Searching among crystals of space group P-6m2 for a given maximum atomic spin moment

This section searches 10 crystals of space group P-6m2 for a crystal with a maximum atomic spin moment of 1.63 μB, to within 0.20 μB. Each candidate in turn is calculated in CP2K 2026.2 with PBE. The structures used here are those obtained from a preceding relaxation with PBEsol. As a starting point, the density of states near the Fermi level of each candidate is taken from earlier calculations and shown in the table.

| candidate | DOS within 0.2 eV of the Fermi level (states/eV per atom) |
|---|---|
| Nb4CrN5 | 0.29 |
| Fe2AsBr | 1.05 |
| Ti2VCo2Ge | 1.42 |
| MnGa2PbO6 | 0.14 |
| MnGa2SiO6 | 0.13 |
| Co2NiIr | 1.16 |
| MnGa2GeO6 | 0.10 |
| MnGa2SnO6 | 0.22 |
| CrMoN2 | 0.61 |
| CoCu3 | 0.57 |

Earlier results for crystals of space group P-6m2 show that those with a higher density of states near the Fermi level mostly have a smaller maximum atomic spin moment. This trend guides the choice of candidates.

The search starts with MnGa2SnO6. Its maximum atomic spin moment is 3.84 μB. Since the value exceeds the target, the search moves to CrMoN2, whose density of states near the Fermi level of 0.61 states/eV per atom is higher. Its result is 1.26 μB. A straight line through the last two results puts the target at a density of states near the Fermi level of about 0.55 states/eV per atom. Of the crystals left, CoCu3 comes nearest, at 0.57 states/eV per atom, and gives 1.64 μB. This crystal is the one sought, and the search ends after three runs.